This search looks among 12 crystals of the CdI2 type for one whose density is 19.6 g/cm³ within 0.6 g/cm³, calculating candidates one by one with PBEsol in Quantum ESPRESSO. Each candidate's mean atomic mass, already known, appears in the table below.

```
candidate  mean atomic mass (u)
Ti2O                         37
TaRe2                       184
V2C                          38
TaW2                        183
PdTe2                       121
Co2Ru                        73
Al2Ga                        41
Ag2H                         72
NbRe2                       155
Al2Tl                        86
ZnAl2                        40
NiIr2                       148
```

Among crystals of the CdI2 type, a higher mean atomic mass has mostly gone with a higher density in earlier results, which helped direct the search. We begin with Ag2H, which gives 9.9 g/cm³. Since the result lies below the target, we turn to a crystal with a higher mean atomic mass, namely NbRe2 (155 u), which yields 16.5 g/cm³. To raise the result, we choose a crystal with a higher mean atomic mass, TaRe2 at 184 u, which gives 19.8 g/cm³. Since this result lies within the tolerance, the crystal is the one sought, and no further candidates were needed.